Among 11 crystals of four elements, a crystal with an elastic constant C12 within 1.00 GPa of 82.45 GPa is sought. Each candidate is calculated in turn with PBEsol+U, using the unnamed code.

For each candidate, the mean nearest-neighbour distance from earlier calculations is given in the table.

| candidate | structure | mean nearest-neighbour distance (Å) |
|---|---|---|
| Ba2ZrHfO6 | P4/mmm | 2.25 |
| Mg3Zn2CdSe6 | P31m | 2.50 |
| Sr2TiGeO6 | Fm-3m | 2.07 |
| Mg3Zn2CdO6 | P31m | 1.99 |
| BaCaHf2O6 | Fm-3m | 2.23 |
| Ba2ZrSnO6 | P4/mmm | 2.24 |
| Ba2ZrTiO6 | P4/mmm | 2.17 |
| KLaZr2O6 | P4/mmm | 2.22 |
| BaCaZr2O6 | Fm-3m | 2.24 |
| KLaSn2O6 | P4/mmm | 2.18 |
| HfTiPb2O6 | P4mm | 2.05 |

Earlier results for crystals of four elements show that those with a larger mean nearest-neighbour distance mostly have a lower elastic constant C12. This trend guides the choice of candidates.

We start with Ba2ZrTiO6, which gives 92.26 GPa. The value is too high, so we turn to Ba2ZrSnO6, whose mean nearest-neighbour distance is larger at 2.24 Å. Its result is 83.08 GPa. The crystal matches the target value 82.45 GPa within the tolerance, which ends the search.